Among 16 crystals of three elements, a crystal with a formation energy of -0.881 eV/atom ± 0.090 eV/atom is sought. Candidates are calculated one after another using VASP at the LDA level. The mean atomic mass is known for all candidates, as shown in the table.

```
candidate          mean atomic mass (u)
Ti4NbN5 (R-3m)                     35.4
Ga6As5P (P3m1)                     68.7
Pb3TeSe2 (P2_1/m)                 151.2
Ta3MoC4 (Pmmm)                     85.9
Fe4Si3Pb (R3)                      64.4
LaNdH6 (R-3m)                      36.1
RbNa5S6 (Amm2)                     32.7
GdGa3O6 (R3)                       46.2
Al3CuAg (P3m1)                     50.5
Ni2SiGe (P2_1)                     54.5
ZrPtSi2 (Pmn2_1)                   85.6
MoSiGe (I4mm)                      65.6
SiPbSb2 (R3m)                     119.7
GePb5C4 (R3m)                     115.7
Cs2SnCl6 (Fm-3m)                   66.4
GaAlP2 (P3m1)                      39.7
```

In earlier results for crystals of three elements, the mean atomic mass and the formation energy mostly rise together: a higher mean atomic mass goes with a higher formation energy. This trend is used in selecting the next candidate.

The search begins with GePb5C4, giving 1.326 eV/atom. As the last result is too high, RbNa5S6, with a lower mean atomic mass (32.7 u), was calculated next and gave -0.914 eV/atom. The result lies within the tolerance, and the crystal is taken as the one that was looked for.